The share of Ni replaced by Pt at which CoNiB (Fmmm) reaches a given volume per atom

The runs below search for the share of Ni replaced by Pt that gives CoNiB (Fmmm) a volume per atom of 10.190 Å³, allowing 0.100 Å³ either way. They were done with PBEsol in VASP 6.6.1. Calculations exist at 0, 25, 50, 75 and 100 %. Settings in between were not run.

The first run, at 50 %, gives 9.352 Å³.

The value is below the target, and a single run does not show the direction to take. A second run at 0 % gives 8.384 Å³.

A linear estimate from the last two runs gives about 93 %. The next run is therefore at 100 %, the nearest available setting, and the result is 10.463 Å³.

Since the results at 50 % and 100 % lie on either side of the target, a run is made at 75 % in between. The result is 9.944 Å³.

The results for 75 % and 100 % bracket the target of 10.190 Å³. These are neighbouring settings, and neither gives a result inside the tolerance. The best available is 75 %, which gives 9.944 Å³. Drawing a straight line between the two results, the target would be reached at about 87 %.